# Finding the right volume per atom among crystals that contain cadmium

To find which of 11 crystals that contain cadmium reached a volume per atom of 32.85 Å³, within 0.80 Å³, candidates were calculated singly with LDA in VASP. The table gives the mean atomic mass of each candidate, known in advance.

| candidate | mean atomic mass (u) |
|---|---|
| CdF2 (fluorite) | 50 |
| Zn5CdTe3S3 (P3m1) | 77 |
| CdTe (zinc blende) | 120 |
| ZnCd5O6 (P-3m1) | 60 |
| Cd4Se3S (Pmm2) | 90 |
| Mg3Cd4HgSe8 (Pm) | 85 |
| Cd2Hg3PbSe3S3 (P31m) | 114 |
| Cd6Te3SeS2 (Cm) | 100 |
| LiCdAu2Rh4 (Pmmm) | 116 |
| Zn8Cd2Te5Se4S (Pm) | 87 |
| CdPbSe2 (P3m1) | 119 |

For crystals that contain cadmium, earlier results suggested that a higher mean atomic mass usually meant a larger volume per atom, so the search followed that lead. The calculation for Cd2Hg3PbSe3S3, the first candidate, gave 27.47 Å³. The value was too low, pointing to a higher mean atomic mass. The next candidate, CdTe with 120 u, gave 33.12 Å³. With that result, the search had found its crystal after two runs.